The question is at which strain along [001] under uniaxial stress the c-axis product of resistivity and mean free path of Ga2Au (antifluorite) reaches 11.896 ×10⁻¹⁶ Ω m², within 0.100 ×10⁻¹⁶ Ω m². I answered it with r2SCAN calculations in the unnamed code. Runs are possible only at -2.4, -1.2, +1.2 and +2.4 %.

The first setting is +1.2 %. The result is 9.835 ×10⁻¹⁶ Ω m². The value lies below the target. To learn which way to go, a second run was made at +2.4 %, giving 9.486 ×10⁻¹⁶ Ω m². That moved away from the target. Going to the other side, at −1.2 %, gives 11.194 ×10⁻¹⁶ Ω m². The last two runs give a linear estimate of about −2.7 %. The next run is at −2.4 %, the nearest setting, and gives 11.937 ×10⁻¹⁶ Ω m². This meets the target of 11.896 ×10⁻¹⁶ Ω m² within the tolerance, and the search stops after four runs.